This search varies the pressure for AlCdS2Cl (P2/m). The target is a band gap of 2.25 eV, give or take 0.02 eV. The calculations use HSE06@PBE in GPAW 26.7.0. The geometries used here were relaxed with r2SCAN first. Calculations can be done for 0, 1.5, 3 and 4.5 GPa and for no other setting.

We start at 4.5 GPa. The result is 2.44 eV. The first run at an extreme setting gave a value that was too high. This leaves settings on one side only. We therefore try 3 GPa. The result is 2.37 eV. A straight line through the last two runs reaches the target at about 0.4 GPa. The nearest available setting is 0 GPa. It gives 2.22 eV. The results at 0 GPa and 3 GPa bracket the target. So we try 1.5 GPa, which lies between them. The result is 2.30 eV. The target of 2.25 eV lies between the results for 0 GPa and 1.5 GPa. Neither result is within the tolerance. The closer one is 0 GPa, with 2.22 eV. A straight line between the two results reaches the target at about 0.6 GPa.

The runs appear below in the order in which they were carried out.

| pressure (GPa) | band gap (eV) |
|---|---|
| 4.5 | 2.44 |
| 3 | 2.37 |
| 0 | 2.22 |
| 1.5 | 2.30 |